Calculations with PBE in GPAW are used to answer one question: at which pressure does SrTi2SnSe6 (P4/mmm) reach a lattice parameter a of 4.9648 Å, within 0.0070 Å? Runs can only be made at 0, 1.5, 3, 4.5 and 6 GPa.

The first run, at 0 GPa, gives 5.0075 Å. Here the result is too high. Since pressure usually shortens the lattice parameters, we can tell where to look rather than guess. The next run uses 1.5 GPa, and it yields 4.9695 Å. This meets the target of 4.9648 Å within the tolerance. The search took two runs.